The task is to find, among 10 crystals of three elements, a crystal whose maximum zone-centre phonon frequency without LO shift is 624.87 cm⁻¹, with a tolerance of 20.00 cm⁻¹. Each candidate is calculated in turn using SevenNet-l3i5+D3(BJ) in SevenNet 0.13.0.

The mean atomic mass is already known for every candidate and is listed in the table below.

```
candidate     structure  mean atomic mass (u)
InCuO2             R-3m                 52.59
YGaO3               R32                 41.33
LiAsO2             R-3m                 28.46
ScTaCl8              P2                 50.95
NbRhPb     half-Heusler                134.34
Zn4CdS5             R3m                 53.42
K2BrCl             R-3m                 48.39
GdBrO            P4/nmm                 84.38
TiSiO4             Cmmm                 23.32
YAlN2             P-6m2                 35.98
```

Earlier results for crystals of three elements show that those with a higher mean atomic mass mostly have a lower maximum zone-centre phonon frequency without LO shift. This guides the choice of the next candidate. Starting with Zn4CdS5, we obtain a maximum zone-centre phonon frequency without LO shift of 338.33 cm⁻¹. That is too low, so the next candidate is a crystal with a lower mean atomic mass: TiSiO4, whose mean atomic mass is 23.32 u. It gives 816.11 cm⁻¹. The last two results, taken on a straight line, point to a mean atomic mass of about 35.37 u. We therefore take YAlN2, whose mean atomic mass of 35.98 u is nearest, and obtain 650.19 cm⁻¹. Assuming a straight line through the last two results gives an estimated mean atomic mass of 37.91 u. Of the candidates still open, YGaO3, with 41.33 u, is closest. It gives 623.41 cm⁻¹. Since this agrees with 624.87 cm⁻¹, the crystal sought has been found, after four runs.